# Finding a crystal with the wanted shear modulus among crystals of space group P6/mmm

Using PBEsol in Quantum ESPRESSO, we go through 8 crystals of space group P6/mmm one by one, looking for a shear modulus of 62.62 GPa within 8.00 GPa. For each candidate, the formation energy from earlier calculations is as follows.

| candidate | formation energy (eV/atom) |
|---|---|
| CaZn5 | -0.229 |
| RhPb | -0.087 |
| HfB2 | -1.084 |
| YB2 | -0.634 |
| ZrB2 | -1.084 |
| TiB2 | -1.129 |
| WO3 | -2.164 |
| InNi | -0.212 |

In earlier results for crystals of space group P6/mmm, the ones whose formation energy is higher mostly have a shear modulus that is lower, so the formation energy is a useful guide here.

First up is HfB2, with a shear modulus of 256.04 GPa.

The result is too high, so the next formation energy should be higher. RhPb has -0.087 eV/atom. It gives 59.68 GPa.

So this is the one, and no further candidates need checking.